The question is which pressure gives Ta2O5 (Cmmm) a lattice parameter a of 3.8122 Å, to within 0.0020 Å, and it is answered by PBEsol calculations in VASP. Calculations are available only at 0, 1.5, 3, 4.5 and 6 GPa, so the answer has to be chosen from among these settings.

Starting at 1.5 GPa, the result is 3.8363 Å.

As the value we have is too high, we use the fact that pressure usually shortens the lattice parameters to decide where to go next. This points to 4.5 GPa, for which the calculation gives 3.8194 Å.

Drawing a straight line through the last two results, we expect the target near 5.8 GPa. We therefore run at 6 GPa, the closest available setting, and obtain 3.8114 Å.

This meets the target of 3.8122 Å within the tolerance, which ends the search.

The table below lists every run described above, in the order in which it was carried out.

```
pressure (GPa)   a (Å)
1.5             3.8363
4.5             3.8194
6               3.8114
```